For SiSn (P6_3mc), we look for the pressure that gives a lattice parameter a of 4.2448 Å within 0.0070 Å. Each run is a calculation with CHGNet 0.3.0 in the chgnet package. Runs are available at 0, 2, 4, 6 and 8 GPa and at no other settings.

A first calculation is made at 0 GPa. The result is 4.2806 Å. Because the current value is too high and pressure usually shortens the lattice parameters, the setting is moved accordingly. The run at 4 GPa gives 4.1946 Å.

From the last two runs, a linear estimate gives about 1.7 GPa. The next run is made at 2 GPa, the setting closest to it, with the result 4.2421 Å. With this value the target of 4.2448 Å is met within the tolerance, and the search is finished.